This search determines which of 12 crystals of space group Fd-3m reaches a band gap of 2.61 eV within 0.10 eV. The band gap is obtained with PBE in CP2K, for one candidate per run.

Values of volume per atom for all candidates are available from earlier calculations and are given in the table.

```
candidate  volume per atom (Å³)
Y2Zr2O7                   13.32
CsAlS2                    33.21
La2Ti2O7                  13.17
Nb2Cd2O7                  13.24
Al3Te4                    28.83
LiZn                      14.73
CO2                       10.77
Lu2Ti2O7                  11.64
CsW2Se6                   32.62
Lu2Pb2O7                  13.85
RuW                       15.08
Ga3Te4                    30.15
```

The choice is guided by earlier results for crystals of space group Fd-3m: in these, the band gap is mostly smaller where the volume per atom is larger. For LiZn, the first crystal calculated, the band gap comes out as 0.00 eV. Since the value falls short of the target, the search moves to a smaller volume per atom. CO2, at 10.77 Å³, gives 3.95 eV. Joining the last two results by a straight line gives a volume per atom of about 12.11 Å³ for the target. The closest candidate left is Lu2Ti2O7, at 11.64 Å³, which yields 2.58 eV. This is the crystal that was looked for. No further candidates are examined.